**A worked search: change in volume per atom across point defects in crystals that contain sulfur**

Which crystal should we pick? The candidates are 11 point defects in crystals that contain sulfur. The goal is a change in volume per atom of 1.370 %, within 0.100 %. We compute the change in volume per atom of each candidate separately, with r2SCAN+D3(BJ) in GPAW 26.7.0.

Each candidate's distance to the site's neighbours is known from earlier calculations. The table lists them.

```
candidate,crystal structure,defect,mean distance to neighbours (Å)
NbW3SeS7,P3m1,14.3% Sb,2.8896
TiPtS4,P-3m1,"Cl-doped, cell of 24 atoms",2.5536
WMoS4,Pmmn,25% Al,2.3989
Zn3CdSe2S2,P3m1,16.7% Al,2.3483
GaInS2,P-6m2,25% P,2.2939
PtSnSe3S,Pm,25% Al,2.5358
Pt3Se5S,R3,20% Bi,2.7192
HfTeS,P3m1,"I-doped, cell of 27 atoms",2.9604
Mo4Se5S3,P3m1,"W-doped, cell of 36 atoms",2.4639
W4Se5S3,Pm,25% Ta,2.5041
TaWSeS3,P3m1,"Sb-doped, cell of 24 atoms",2.7450
```

For point defects in crystals that contain sulfur, past results show a trend. When the distance to the site's neighbours is larger, the change in volume per atom is mostly larger as well. We let this guide the search. Our first calculation is for GaInS2 with 25% P. It gives 0.951 %. Since the value is too low, a crystal with a larger distance to the site's neighbours is chosen next. This is Zn3CdSe2S2 with 16.7% Al, with 2.3483 Å, and it gives 1.337 %. That is our crystal. In total we made two runs.